This section follows a search for the pressure at which the mean nearest-neighbour distance of AlIn5N6 (Cm) equals 2.0240 Å within 0.0020 Å, using PBEsol in VASP. It is worth keeping in mind that the runs are limited to a fixed set of settings, namely 0, 2.5, 5, 7.5 and 10 GPa.

The search begins at 0 GPa, where the value is 2.0634 Å. Our current result is too high. We know from physics that pressure usually brings the atoms closer together. This points to 2.5 GPa as the next setting, and the calculation gives 2.0525 Å.

A straight line through the last two runs reaches the target at about 9.0 GPa. The nearest setting available is 10 GPa, which gives 2.0238 Å. With 2.0238 Å at 10 GPa, the target of 2.0240 Å is met, and the search ends after three runs.